The task is to find the pressure at which the band gap of Ge2CO6 (C222) reaches 3.25 eV, within 0.02 eV. PBE calculations in CP2K 2026.2 provide the answer. We can run calculations only at 0, 2.5, 5 and 7.5 GPa.

The first run, at 0 GPa, gives 3.10 eV.

The first run takes the outermost setting and undershoots the target. With settings available on one side only, 2.5 GPa comes next and produces 3.26 eV.

The result lies within the tolerance, which ends the search after two runs.

An interpolation between runs puts the exact value of 3.25 eV near 2.34 GPa.